Determination of the thickness of a film with (11-20) faces that gives ZnCdSeS (R3m) the required mean nearest-neighbour distance

Calculations with Stillinger-Weber in LAMMPS are carried out at several settings of thickness of a film with (11-20) faces in order to determine where the mean nearest-neighbour distance of ZnCdSeS (R3m) reaches 2.4413 Å, within 0.0006 Å. The set of admissible settings is restricted to 6, 8, 10 and 12 Å.

The first run, at 8 Å, gives 2.4373 Å. The value falls short of the target, but one run alone does not indicate the direction of change. A second calculation at 6 Å gives 2.4319 Å. The previous step increased the distance to the target, so the search continues on the other side at 10 Å, with the result 2.4409 Å. As this lies within the tolerance, the search terminates here.